The task is to find the biaxial strain in its plane that brings the maximum zone-centre phonon frequency without LO shift of ZnHgBr4 (single layer) to 144.4 cm⁻¹, within 0.4 cm⁻¹. Each run is a calculation with PBE in CP2K. Runs are possible at 0, +1.2, +2.4 and +3.6 %, and at no other setting.

At 0 %, the starting point, the value is 147.6 cm⁻¹. The value from the first run is too high. That run used the outermost setting, so nothing lies further in that direction. We therefore turn to +1.2 %, and obtain 144.5 cm⁻¹. This is within the tolerance. No further run is needed.